Identifying a crystal with the target minimum direct gap among crystals of two elements

The aim is to find, among 11 crystals of two elements, a crystal whose minimum direct gap is within 0.2 eV of 3.4 eV. Each candidate is calculated in turn with PBEsol in GPAW. Prior to these calculations, the structures were relaxed with LDA.

The mean atomic mass of each candidate is already known:

```
candidate           mean atomic mass (u)
CdTe (zinc blende)                   120
SiO2 (P4_12_12)                       20
TiO2 (rutile)                         27
TiO2 (P4_2/mnm)                       27
SnO2 (rutile)                         50
FeS2 (Pnnm)                           40
SiSn (R-3m)                           73
SiO2 (P4_32_12)                       20
ScN (P6_3/mmc)                        29
Bi2Se3 (Pnma)                        131
HfO2 (fluorite)                       70
```

Previous results for crystals of two elements link a higher mean atomic mass mostly to a smaller minimum direct gap, and the choice is based on this.

The search begins with SiO2 (P4_12_12), with a minimum direct gap of 6.0 eV.

A higher mean atomic mass should lower the result, so HfO2 (70 u) is calculated next, giving 3.8 eV.

From the last two results, a straight line suggests a mean atomic mass of about 79 u. SiSn, with 73 u, is nearest among the rest and gives 0.5 eV.

Based on the results so far and the search rule, the wanted crystal should have a mean atomic mass between 70 u and 73 u, but none of the untried candidates falls in this range. The closest result was that of HfO2, 3.8 eV.